We look for the share of Sc replaced by Al at which Sc2O3 (R-3c) has a Young's modulus of 350.9 GPa. A difference of 5.0 GPa is allowed. The runs use rigid-ion Morse in LAMMPS 22 Jul 2025. The available settings are 0, 25, 50, 75 and 100 %. Runs at any other setting are not possible.

The first setting is 0 %. It gives 256.8 GPa. The first setting lies at the end of the range. Its value is too low. So the search continues on the one side that is left, with 50 %. This gives 272.8 GPa. We moved the right way but not far enough. At 75 % we get 291.8 GPa. The last step went the right way, but not far enough. So we go on to 100 %. It gives 347.6 GPa. It is within the tolerance. So four runs were enough to reach the target.